The task is to find which of 11 films with (100) faces has an electron affinity of 3.729 eV, within 0.080 eV. Single-candidate runs with PBE in GPAW are used. The candidates and their band gap, taken from earlier calculations:

```
candidate        crystal structure                   film  band gap (eV)
MgF2(100)                        –  9 Å, F at the surface          6.413
SrBr2(100)                    Pnma                  5.8 Å          4.556
CsLiBr2(100)                P4/nmm                 15.7 Å          4.216
Li3PSe4(100)                 I-42m                 14.9 Å          1.335
CuSbS2(100)                   Pnma                  9.2 Å          0.358
MgO(100)                  P4_2/mnm                  8.3 Å          3.106
HfO2(100)                 P4_2/mnm                  7.3 Å          3.755
AlGa2SbAs2(100)               Imm2                  4.2 Å          1.054
InAuAsCl(100)               Pmn2_1                  6.1 Å          0.690
BaS2(100)                     Cmmm                  4.3 Å          1.729
Ge3Sn2(100)                   C2/m        6.2 Å, H-capped          1.101
```

In earlier results for films with (100) faces, band gap and electron affinity mostly move in opposite directions, with a larger band gap corresponding to a smaller electron affinity. Candidates are chosen accordingly.

CuSbS2(100) is taken first. Result: 4.167 eV.

Since the result exceeds the target, the search turns to Ge3Sn2(100), whose band gap is larger, at 1.101 eV. Its result is 3.699 eV.

This is within the tolerance of the target, so this crystal is the one sought.